The question is which of 14 crystals that contain indium reaches a formation energy of −1.515 eV/atom, within 0.070 eV/atom. Each candidate is calculated in turn, with LDA in VASP. Each candidate's mean atomic mass is already available:

```
candidate	mean atomic mass (u)
LaScAlInO6 (R3)	42.17
Al2InSbAs4 (Pm)	73.78
Sc2InN3 (P-3m1)	41.13
InCuSn (Cm)	99.03
In2TeN (Ama2)	92.81
AlIn6Sb7 (I-4m2)	112.02
Ga2InAs3 (Imm2)	79.84
Al3In3SbP5 (Cm)	58.50
In2SbAs (P-4m2)	106.58
InTe (P6_3/mmc)	121.21
InN (WC type)	64.41
GaIn3Se3S (P3m1)	85.39
In4Ni3 (I4/mmm)	90.77
ScGaInN3 (C2/m)	45.25
```

Among crystals that contain indium, a higher mean atomic mass mostly goes with a higher formation energy, according to earlier results. We use this to choose the next candidate.

First candidate: In2SbAs. Its formation energy comes out at −0.121 eV/atom. The last result is too high, so the search moves to a lower mean atomic mass. InN (64.41 u) gives 0.345 eV/atom. The result of InN contradicts the rule of thumb. It lies further from the target. The mean atomic mass is not the only factor. The search goes on. Since the result is too high, the next candidate should have a lower mean atomic mass. We take Sc2InN3 (41.13 u) and get −1.542 eV/atom. This is the crystal we were looking for. No further candidate is needed.